Our question: at what biaxial strain in the (001) plane does the mean nearest-neighbour distance of In3Sb2As (I4/mmm) reach 2.83 Å, within 0.01 Å? We answer it with SevenNet-0 calculations in SevenNet. Runs are possible at -4.5, -3, -1.5 and 0 %, and at no other setting.

We begin with a run at 0 %. It returns 2.91 Å. Physics tells us that stretching a crystal usually moves its atoms apart. The value is too high, so we step to -3 %. The result is 2.87 Å. The value improved but has not reached the target. We push on to -4.5 %. This gives 2.83 Å. This is close enough to the target of 2.83 Å. We stop here.

Below, each run appears once, in the order in which it was made.

| strain (%) | mean nearest-neighbour distance (Å) |
|---|---|
| 0 | 2.91 |
| -3 | 2.87 |
| -4.5 | 2.83 |